Screening crystals that contain aluminium for a target minimum optical phonon frequency

To find which of 16 crystals that contain aluminium reaches a minimum optical phonon frequency of 147 cm⁻¹ within 5 cm⁻¹, candidates are calculated in turn with r2SCAN in the unnamed code.

The table below gives the bulk modulus of each candidate, taken from earlier calculations.

\begin{tabular}{lr}
\hline
candidate & bulk modulus (GPa) \\
\hline
Y3AlO6 (R3) & 155 \\
AlGa3In2Sb6 (P3m1) & 49 \\
AlCuIrRu (P4mm) & 234 \\
TiAlNi2 (Heusler) & 181 \\
Al2CuRh (P3m1) & 139 \\
AlGaInP3 (Cm) & 82 \\
Al5Ag (P2/m) & 95 \\
Nb3Al5 (P4/mmm) & 143 \\
Al3CuPt (P3m1) & 138 \\
Al3CuAg (P3m1) & 104 \\
TiAl3 (I4/mmm) & 116 \\
AlGaSbP (Pmm2) & 68 \\
AlCo2Mo (P4/mmm) & 238 \\
YAlO3 (R32) & 188 \\
TiAlW2 (P4/mmm) & 190 \\
ScAlAg2O4 (P-3m1) & 150 \\
\hline
\end{tabular}

Among crystals that contain aluminium, a higher bulk modulus has mostly gone together with a higher minimum optical phonon frequency in earlier results, and the search uses this as a guide. The search starts with Al2CuRh. Its calculated minimum optical phonon frequency is 92 cm⁻¹. To raise the value toward the target, we move to a higher bulk modulus with TiAlW2, whose bulk modulus is 190 GPa. Its result is 132 cm⁻¹. The result lies below the target, so the next choice is AlCuIrRu, with a higher bulk modulus of 234 GPa. This gives 149 cm⁻¹. The result falls within the tolerance, so this crystal is the one sought, found after three runs.